# Adjusting biaxial strain in the (001) plane to reach a set density for Si3Ge3N8 (Imm2)

Calculations with PET-OMat-S+D3(BJ) in UPET 0.3.1 are used to find the biaxial strain in the (001) plane at which the density of Si3Ge3N8 (Imm2) equals 5.328 g/cm³ to within 0.010 g/cm³. Runs can only be made at the following settings: 0, +1, +2 and +3 %.

Run 1 at 0 %: 5.393 g/cm³. Status: the value is too high. It is known that stretching a crystal usually lowers its density. Setting +1 % lies on the side this indicates, and its result is 5.324 g/cm³. That meets the target of 5.328 g/cm³ within the set tolerance, so no further runs are needed. Exactly 5.328 g/cm³ would correspond to about +0.94 %, by interpolation between runs.